Here we look for the biaxial strain in the (0001) plane at which the volume per atom of TiWSiC (R3m) equals 12.701 Å³, within 0.030 Å³, based on PET-MAD-S 1.6 calculations in UPET. Runs are available only at the following settings: -2.4, -1.2, 0, +1.2 and +2.4 %.

The first calculation is done at 0 % and comes out at 12.883 Å³. The value so far is too high. Since stretching a crystal usually gives it more volume, the next setting to try is −1.2 %, and it gives 12.717 Å³. The result lies within the tolerance, and the search is finished.